The aim here is to find the biaxial strain in the (001) plane for which Si2GeN4 (P2_1/m) has a minimum direct gap of 3.995 eV, within 0.010 eV, using LDA calculations in VASP 6.6.1. Runs are limited to -1, 0, +1 and +2 %, and no intermediate settings are available.

Starting at 0 %, we obtain 3.963 eV.

Because this is below the target and one run cannot show the trend, a second run at -1 % is needed. It yields 3.998 eV.

This agrees with the target of 3.995 eV within the tolerance, and the search ends after two runs.

From an interpolation between the runs, exactly 3.995 eV would lie near -0.91 %.